A target effective hole mass among crystals of 5 elements

The task is to find a crystal with an effective hole mass of 1.35 mₑ, within 0.05 mₑ, among 17 crystals of 5 elements. Each candidate is calculated separately with PBEsol in VASP 6.6.1.

The band gap of each candidate has been calculated before. The table that follows reports these results.

| candidate | structure | band gap (eV) |
|---|---|---|
| Ba2Sc4ZrHfO12 | Pm | 3.343 |
| Al3Ga2InAs3P3 | P1 | 1.050 |
| Al3In3SbAs4P | Cm | 0.638 |
| HfSi2Ge3Sn2O16 | Pmm2 | 1.781 |
| Al2GaInSbAs3 | Amm2 | 0.438 |
| CsRbAgAsCl6 | F-43m | 1.015 |
| Y2ScAlIn4N8 | P3m1 | 0.844 |
| Ba2SrZr2Nb2O12 | R-3m | 2.144 |
| Al7InSb3As2P3 | Pm | 0.427 |
| ScZnAlSnN4 | Pm | 0.791 |
| Zn6Cd2TeSeS6 | Pm | 0.554 |
| Zn4AlGaAg2Se8 | Amm2 | 0.839 |
| Mg4GaInAg2S8 | Amm2 | 1.839 |
| Mg2Pb4TeSe4S | Amm2 | 0.526 |
| Sc2GaInB2N6 | C2 | 1.641 |
| MgZn2CdSe2S2 | P2 | 1.508 |
| MgZn2CdSe2S2 | Cm | 1.554 |

Earlier results for crystals of 5 elements show that those with a larger band gap mostly have a larger effective hole mass. This trend guides the choice of the next candidate.

The search starts with MgZn2CdSe2S2 (Cm). The result is 0.35 mₑ.

The result falls short of the target. We therefore turn to Ba2Sc4ZrHfO12, whose band gap of 3.343 eV is larger. Its value is 1.51 mₑ.

The next candidate, Ba2SrZr2Nb2O12, has a smaller band gap of 2.144 eV, since the last result was too high. It gives 1.33 mₑ.

This lies within the tolerance. This crystal is the one that was sought.